Tuning the density of CrWMo2N4 (P3m1) by biaxial strain in the (0001) plane

The question for this entry: at which biaxial strain in the (0001) plane does the density of CrWMo2N4 (P3m1) reach 10.52 g/cm³, within 0.01 g/cm³? We answer it with MACE-MPA-0 calculations in MACE. Only -1.5, -1, -0.5 and 0 % are available as settings for a run.

We start at 0 % and get 10.38 g/cm³. The current result is too low. It helps to recall that stretching a crystal usually lowers its density. Following that, we moved to -0.5 %, with a result of 10.45 g/cm³. A linear estimate from the last two runs points to about -1.00 %. We run at the closest available setting, -1 %, and get 10.52 g/cm³. That is close enough to 10.52 g/cm³ to count, so the search ends after three runs.